We look among 10 sheets that contain zirconium for one with an ionisation energy of 6.47 eV, to within 0.03 eV. Each candidate is calculated separately with PBE in VASP.

From earlier calculations, the band gap of each candidate is already known:

```
candidate	band gap (eV)
ZrBrN	1.81
Zr3Se4S2	0.64
ZrHf2SeS5	1.00
ZrHfTiSnS8	0.76
Zr2SeS3	0.82
ZrHf2PtS8	0.91
Zr3TeS5	0.81
ZrHfTiS6	0.77
ZrHf2TeSe2S3	0.19
ZrHfSeS3	0.88
```

In earlier results for sheets that contain zirconium, candidates with a larger band gap mostly showed a higher ionisation energy. That trend guides the selection here.

The first candidate is Zr2SeS3, and its ionisation energy comes out at 6.16 eV. To bring the value up toward the target, we try a larger band gap. ZrHf2PtS8, at 0.91 eV, gives 6.31 eV. The result falls short, so we pick ZrHf2SeS5, with a larger band gap of 1.00 eV. Its result is 6.13 eV. The rule of thumb failed for ZrHf2SeS5, whose result moved away from the target. Band gap is only part of the picture, and the search goes on. Since the value is too low, the next choice is ZrBrN, whose band gap of 1.81 eV is larger. It yields 6.46 eV. This crystal falls within the tolerance of the target, so the search ends with it.